Finding the share of S replaced by Te that gives MgCdS2 (P3m1) a chosen mean nearest-neighbour distance

Task: find the share of S replaced by Te that gives MgCdS2 (P3m1) a mean nearest-neighbour distance of 2.6532 Å, within 0.0300 Å. The answer comes from PBE calculations done in VASP. Only 0, 16.7, 50, 83.3 and 100 % are possible as settings for the runs.

The first run, at 50 %, gives 2.5835 Å. Too low so far. To learn the direction, a second run is made at 16.7 %, giving 2.5343 Å. Drawing a straight line through the last two results puts the target near 97 %. The next run is at 100 %, the nearest setting available, and gives 2.8332 Å. The target is enclosed by the runs at 50 % and 100 %. The next run, at 83.3 %, lies between them and gives 2.7088 Å. The search ends without a match. Between 50 % and 83.3 %, two adjacent settings, the result passes 2.6532 Å, yet neither lands within the tolerance. 83.3 % comes closest, giving 2.7088 Å. Interpolating linearly between them gives a setting of about 69 %.

All runs are collected here in the order they were carried out.

```
share replaced (%)  mean nearest-neighbour distance (Å)
50                                               2.5835
16.7                                             2.5343
100                                              2.8332
83.3                                             2.7088
```